For Sr2ZrTiO6 (P4/mcc), the aim is to find the biaxial strain in the (001) plane at which the volume per atom becomes 12.74 Å³, within 0.03 Å³. This was done with PBEsol, using Quantum ESPRESSO. I should say that runs are possible at 0, +1, +2 and +3 % and at nothing in between.

I started at +1 %, which gave 12.94 Å³. The value so far is too high. Since stretching a crystal usually gives it more volume, the next setting belongs on the side that corrects this, so I tried 0 %, which gives 12.75 Å³. That meets the target within the tolerance, so there was no need to go further. In all, the search used two runs.